What strain along [0001] under uniaxial stress brings the band gap of Si3N4 (P6_3/m) to 4.10 eV, within 0.02 eV? This was settled by calculations with PBE, using CP2K. Calculations are restricted to the settings -0.5, 0, +0.5 and +1 %, and no others can be run.

A value of 4.25 eV was obtained from the first run, at -0.5 %. Since the first run already used an extreme setting and its value came out too high, the search could only continue in one direction. The next run was made at +0.5 %, which gave 4.03 eV. A linear estimate from the last two runs puts the target at about +0.18 %, so the nearest setting available, 0 %, was used next. It gave 4.14 eV. The target of 4.10 eV could not be met within the tolerance. It falls between the results for 0 % and +0.5 %, two neighbouring settings, and of these 0 % is closer, with 4.14 eV. Interpolating linearly between the two results places the target at about +0.18 %.